### Step by step: reaching a chosen volume per atom in Mn3Co2Ni7 (P2/m) by changing the biaxial strain in the (001) plane

Our question is simple to state: what biaxial strain in the (001) plane brings the volume per atom of Mn3Co2Ni7 (P2/m) to 10.9 Å³, to within 0.1 Å³? Calculations with PBEsol in the unnamed code will tell us. Runs are available at -1.6, -0.8, 0, +0.8 and +1.6 % and at no other settings.

The first run, at 0 %, gives 10.6 Å³.

The result is too low, and stretching a crystal usually gives it more volume. Following that, we choose +1.6 % for the next run and obtain 10.9 Å³. We are now close enough to the target of 10.9 Å³, and the search is complete after two runs.